The task is to find the biaxial strain in the (001) plane at which Si4Ge5Pb (I-4m2) has a strain normal to the plane of 2.0 %, within 0.2 %, using PET-OMAD-S in UPET. Calculations are available only at the following settings: -2, -1, +1 and +2 %.

The first run, at +1 %, gives -1.1 %.

The result is too low, and because a crystal that is stretched in a plane usually gets thinner across it, the next setting is -1 %. It yields 1.1 %.

A straight line through the last two runs reaches the target at about -1.8 %. The nearest available setting, -2 %, gives 2.0 %.

The target of 2.0 % is thus met within the tolerance, and the search stops here.

The runs appear in the table below in the order in which they were carried out.

| strain (%) | normal strain (%) |
|---|---|
| 1 | -1.1 |
| -1 | 1.1 |
| -2 | 2.0 |